Calculations with PBEsol in the unnamed code were used to find the strain along [110] under uniaxial stress giving CaTiO3 (I4/mcm) a mean nearest-neighbour distance of 2.0364 Å, within 0.0004 Å. The set of settings was fixed in advance at -1.5, -0.75, 0, +0.75 and +1.5 %, so runs could be made at these values only.

A first run at 0 % gave 2.0342 Å.

The value so far was too low. Since stretching a crystal usually moves its atoms apart, the next run used +0.75 %, which gave 2.0352 Å.

A straight line through the last two runs reached the target at about +1.65 %. The nearest setting available, +1.5 %, gave 2.0363 Å.

The value lay within the tolerance, which ended the search.